Calculations with PBE+D3(BJ) in CP2K 2026.2 are used to find, among 16 crystals that contain indium, one whose bulk modulus equals 31 GPa within 2 GPa. One candidate is calculated at a time.

The mean nearest-neighbour distance of each candidate is known from earlier calculations and is listed below.

| candidate | mean nearest-neighbour distance (Å) |
|---|---|
| InP (WC type) | 2.78 |
| LiIn2CuTe4 (I-4) | 2.66 |
| InAs (wurtzite) | 2.65 |
| AlInSe3 (P6_3/mmc) | 2.56 |
| In2SbAs (P-4m2) | 2.72 |
| GaInSbN (Pmm2) | 2.23 |
| AlInP2 (P-4m2) | 2.42 |
| AlGaIn2Sb4 (I-42m) | 2.72 |
| InTe (R3m) | 2.83 |
| GaIn2Sb3 (P3m1) | 2.76 |
| InTlTe5 (I-4) | 2.89 |
| GaInSb2 (R3m) | 2.72 |
| AlInSbP (P3m1) | 2.49 |
| InAs (rock salt) | 2.84 |
| InBAs2 (P-4m2) | 2.28 |
| AlIn2As3 (P3m1) | 2.55 |

Earlier results for crystals that contain indium show that those with a larger mean nearest-neighbour distance mostly have a lower bulk modulus. This guides the choice of the next candidate.

For InTlTe5, the first crystal calculated, the bulk modulus is 22 GPa.

Since the result is below target, InP is chosen for its smaller mean nearest-neighbour distance of 2.78 Å. It gives 72 GPa.

A straight line through the last two results puts the target at a mean nearest-neighbour distance of about 2.87 Å. Of the remaining candidates, InAs (rock salt) comes nearest (2.84 Å) and gives 70 GPa.

The search closes here without a result. According to the results collected and the rule used to guide the search, a crystal meeting the aim would have a mean nearest-neighbour distance from 2.84 Å to 2.89 Å, and no untried candidate lies in this range. The closest approach, 22 GPa, belongs to InTlTe5.